Finding the biaxial strain in the (001) plane that gives B2AsN (P-4m2) the wanted maximum zone-centre phonon frequency without LO shift

The aim is to find the biaxial strain in the (001) plane at which B2AsN (P-4m2) has a maximum zone-centre phonon frequency without LO shift of 858 cm⁻¹, to within 1 cm⁻¹. Each run uses r2SCAN in the unnamed code. Runs can be performed at 0, +0.5, +1 and +1.5 % and at no other settings.

Run one is made at 0 % and gives 862 cm⁻¹. A value too high at the extreme setting leaves settings on one side only. Of these, +0.5 % comes next. Its result is 859 cm⁻¹. With the target at 858 cm⁻¹, the result falls within the tolerance. The search therefore stops.